Target: a band gap of 0.79 eV for Mo4Se3S5 (Cm), within 0.01 eV. Variable: biaxial strain in the (100) plane. Method: PBE+D3(BJ) in VASP. The available settings are restricted to -3.6, -2.4, -1.2 and 0 %.

Starting point: −3.6 %, with a result of 0.85 eV. Because the starting setting lies at the edge of the range and its result is too high, the remaining settings all lie on one side. Of these, −1.2 % is run next and yields 0.76 eV.

Fitting a straight line to the last two results puts the target near −2.0 %. The run is made at −2.4 %, the nearest available setting, and gives 0.81 eV. Neither −2.4 % nor −1.2 % reaches the tolerance, although the target of 0.79 eV lies between their results and the two settings are neighbours. The search therefore ends without a match. Closest: −2.4 %, with 0.81 eV. By linear interpolation, the target would be reached at about −1.9 %.